This section identifies which of 15 crystals of two elements has a longitudinal speed of sound of 3.05 km/s, within 0.20 km/s. We calculated candidates one by one with PBEsol in GPAW.

Earlier calculations provide the volume per atom for all candidates. The table lists them.

| candidate | volume per atom (Å³) |
|---|---|
| Rh2As (antifluorite) | 15.3 |
| MnRh (CsCl type) | 13.4 |
| SnO (rock salt) | 15.9 |
| CaPb3 (Cu3Au type) | 28.7 |
| CO2 (P4_12_12) | 7.5 |
| PtBi (CsCl type) | 20.8 |
| KF (rock salt) | 18.6 |
| Si5Sn3 (Cmm2) | 24.9 |
| MgGa3 (Cu3Au type) | 17.9 |
| LaAg (CsCl type) | 26.5 |
| AuPt3 (Cu3Au type) | 15.6 |
| SrPb2 (CdI2 type) | 33.8 |
| AgPt (P4/mmm) | 15.7 |
| HgS (rock salt) | 20.4 |
| NbP2 (I4/mmm) | 14.0 |

Among crystals of two elements, a larger volume per atom mostly goes with a lower longitudinal speed of sound, according to earlier results. This trend guided the search.

The first candidate is Rh2As. Its longitudinal speed of sound is 5.58 km/s.

The value is too high. The next candidate, Si5Sn3, has a larger volume per atom of 24.9 Å³ and gives 5.39 km/s.

To lower the result, we chose SrPb2, whose volume per atom is larger (33.8 Å³). This gives 2.54 km/s.

The value is too low. The next candidate, CaPb3, has a smaller volume per atom of 28.7 Å³ and gives 2.70 km/s.

To raise the result, we chose LaAg, whose volume per atom is smaller (26.5 Å³). This gives 3.16 km/s.

It is therefore the crystal we were looking for. The search took five runs.